The task: find the strain along [0001] under uniaxial stress at which KSnS2 (R-3m) has a volume per atom of 25.07 Å³, to within 0.01 Å³. Each run is a PBEsol calculation in VASP 6.6.1. Keep in mind that runs can be done at 0, +1, +2 and +3 % and nowhere in between.

At 0 %, the first result is 24.91 Å³. Because stretching a crystal usually gives it more volume, a value that is too low points to +2 %. That run gives 25.07 Å³. This is within the tolerance, so the search stops here.